# How I picked one of the crystals that contain sodium for its band gap

I wanted to find, among 10 crystals that contain sodium, one with a band gap of 1.89 eV give or take 0.07 eV. Each candidate was calculated in turn with PBE in FLEUR. I took the crystal structures from an earlier relaxation with PBEsol and did not relax them again.

The table below gives the known mean atomic mass of each candidate.

```
candidate	mean atomic mass (u)
NaIn2 (P6/mmm)	84.2
NaLi7O4 (P-43m)	11.3
NaAg2 (cubic Laves)	79.6
NaSbO2 (R-3m)	44.2
Na2ScAgF6 (Fm-3m)	31.3
NaLaPt10 (P6/mmm)	176.1
BaNa2BrN (P4/mmm)	55.4
NaTlSb2Se4 (C2/m)	98.3
Na2YSe2F (Cmmm)	52.0
NaWO3 (cubic perovskite)	51.0
```

Earlier results for crystals that contain sodium suggest that the band gap is mostly smaller when the mean atomic mass is higher. That guided my choice.

1. The first run, on NaLaPt10, gives 0.00 eV.
2. The value is too low, so NaIn2 is tried next for its lower mean atomic mass of 84.2 u. It gives 0.00 eV.
3. To bring the value up, Na2ScAgF6 is chosen for its lower mean atomic mass (31.3 u). Result: 1.86 eV.

So this crystal is the answer, after three runs.